The task is to determine the biaxial strain in the (0001) plane that brings the density of KCd4P3 (R-3m) to 4.901 g/cm³ ± 0.020 g/cm³, by calculations with PET-OMAD-S in UPET. The accessible settings are limited to -3, -1.5, 0, +1.5 and +3 %.

The search begins at -1.5 %, which gives 5.173 g/cm³.
The value so far is too high. Since stretching a crystal usually lowers its density, the next setting is +1.5 %. It gives 4.992 g/cm³.
A linear estimate from the last two results puts the target near +3.0 %. The closest setting available, +3 %, gives 4.910 g/cm³.
With the target at 4.901 g/cm³, the result falls within the tolerance. The search therefore stops.